### How the electron affinity of MoTe2 (P6_3/mmc) depends on number of layers: status of the search

The aim of this search is the number of layers that brings the electron affinity of MoTe2 (P6_3/mmc) to 3.681 eV within 0.010 eV. All runs use PBE+D2 in Quantum ESPRESSO 7.5. I did not relax the structures in this step. They come from an earlier relaxation with rev-vdW-DF2. My runs are restricted to 1, 2, 3 and 4 layers.

I started at 2 layers, which gives 3.837 eV. This is too high. One run does not tell me which direction to go, so I made a second run at 3 layers, which gives 3.911 eV. The last step went the wrong way. The next run, at 1 layer on the opposite side, gives 3.685 eV. Since this is within the tolerance, no further runs were needed.

The table below lists all the runs I have described so far, in the order I made them.

```
layers  electron affinity (eV)
2                        3.837
3                        3.911
1                        3.685
```